The task: find the biaxial strain in the (0001) plane that gives Mg2ZnO3 (P-3m1) a minimum direct gap of 2.95 eV, within 0.01 eV. We calculate with revTPSS in VASP 6.6.1. We restrict the search to the settings we can compute, which are 0, +1, +2 and +3 %.

At 0 % the calculation gives 3.16 eV. The first run used a setting at one end of the range and gave a value that is too high. Only settings on one side remain. The next run therefore uses +2 %, which gives 3.02 eV.

We draw a straight line through the last two results. It hits the target near +3.0 %. We run at +3 %, the closest setting, and get 2.95 eV. The result is within the tolerance, so no further run is needed.

For reference, the table collects all runs in order.

| strain (%) | minimum direct gap (eV) |
|---|---|
| 0 | 3.16 |
| 2 | 3.02 |
| 3 | 2.95 |